Searching films with (10-10) faces for a wanted electron affinity

Which of 12 films with (10-10) faces has an electron affinity of 4.6 eV, within 0.1 eV? We calculate the electron affinity with HSE06 in VASP 6.6.1, one candidate at a time. The crystal structures come from an earlier relaxation with PBEsol.

For each candidate, the band gap is already known from earlier calculations:

\begin{tabular}{lrrr}
\hline
candidate & crystal structure & film & band gap (eV) \\
\hline
SiGe5C6(10-10) & P31m & 4.8 Å & 0.593 \\
GaSb(10-10) & wurtzite & 14.9 Å & 1.018 \\
HgS(10-10) & P3\_221 & 11.9 Å & 2.539 \\
SnC(10-10) & wurtzite & 6.1 Å, H-capped & 3.298 \\
MgZnSe2(10-10) & P6\_3mc & 3.5 Å & 3.597 \\
Cd4TeSe3(10-10) & – & 15 Å, Te at the surface & 1.449 \\
ScAlN2(10-10) & R-3m & 5.3 Å & 1.185 \\
MgO(10-10) & wurtzite & 11.4 Å & 4.350 \\
GaInN2(10-10) & R-3m & 5.4 Å & 0.254 \\
Al4As3P(10-10) & – & 14 Å, P at the surface & 2.273 \\
LiBr(10-10) & wurtzite & 14.3 Å & 6.125 \\
SiO2(10-10) & P3\_121 & 10.0 Å & 5.612 \\
\hline
\end{tabular}

Earlier results for films with (10-10) faces show that those with a larger band gap mostly have a smaller electron affinity, and this guides the choice of the next candidate.

The search starts with SiO2(10-10), whose electron affinity comes out as 3.4 eV. This is too low, so the next candidate has a smaller band gap: SnC(10-10), with 3.298 eV. It gives 1.8 eV. SnC(10-10) does not follow the rule of thumb: its result lies further from the target, so more than the band gap matters. Since the value is too low, we choose GaInN2(10-10), with a smaller band gap of 0.254 eV. The calculation gives 4.6 eV. This crystal is therefore the one the search looks for.